For TaCd2N3 (C2/m), the share of Cd replaced by Zn was sought at which the calculated volume per atom equals 11.675 Å³ within 0.100 Å³. All runs used r2SCAN in the unnamed code. Only the settings 0, 25, 50 and 100 % were accessible in the calculations.

At 25 %, the initial value is 12.236 Å³.

To see which way to move from a value that is too high, the setting is changed to 50 %, where the result is 11.615 Å³. Since this is within the tolerance, no further runs are needed, and the search is complete after two runs.